The question is which of 11 crystals that contain oxygen has a density of 6.3 g/cm³, within 0.1 g/cm³. We calculate the density with PBEsol in VASP, one candidate at a time.

Below is the mean atomic mass of each candidate, which is available before any of the new calculations.

```
candidate,mean atomic mass (u)
Ba2CaWO6 (I4/m),59.5
SrHfTa2O8 (Cm),63.0
GeSn3O8 (I-42m),46.4
BaSrPrSbO6 (F-43m),58.4
BaMgWMoO8 (I-4),47.5
Sr2TiNbO6 (P4/mmm),41.2
Mg2CdCuO4 (Pm),36.1
LuYSc2O6 (P3m1),45.0
LiAl2AgO4 (P-6m2),29.1
Si2GeSnO8 (Pm),31.3
KScZr2O6 (Amm2),36.2
```

Among crystals that contain oxygen, a higher mean atomic mass has mostly gone together with a higher density in earlier results. That trend helps decide which candidate to try next.

Our first calculation was for Si2GeSnO8. Its density is 5.6 g/cm³. The target lies higher, so we went to a crystal with a higher mean atomic mass: Sr2TiNbO6, at 41.2 u, which gives 5.5 g/cm³. Against the rule of thumb, Sr2TiNbO6 takes us further from the target. Clearly the mean atomic mass is not the only factor. Since the value is too low, we picked BaMgWMoO8, which has a higher mean atomic mass of 47.5 u. The result is 5.8 g/cm³. A linear estimate from the two most recent results gives a mean atomic mass of about 58.0 u. The nearest remaining crystal is BaSrPrSbO6, with 58.4 u, and it gives 6.3 g/cm³. That matches the target of 6.3 g/cm³ within the tolerance, and the search ends after four runs.